## Reaching a target uniaxial stress in Sr2CuO4 (I4/mmm) through the strain along [001] under uniaxial stress

The question is at which strain along [001] under uniaxial stress the uniaxial stress of Sr2CuO4 (I4/mmm) reaches 3.3 GPa, within 0.7 GPa. I answered it with LDA calculations in VASP. Calculations can only be done at -3, -1.5, +1.5 and +3 %.

Starting at -3 %, the result is -7.9 GPa. So far the value is too low. The next setting follows from the fact that more stretching needs more tensile stress, which points to +1.5 %. Its result is 3.1 GPa. This is close enough to 3.3 GPa, and the search ends after two runs.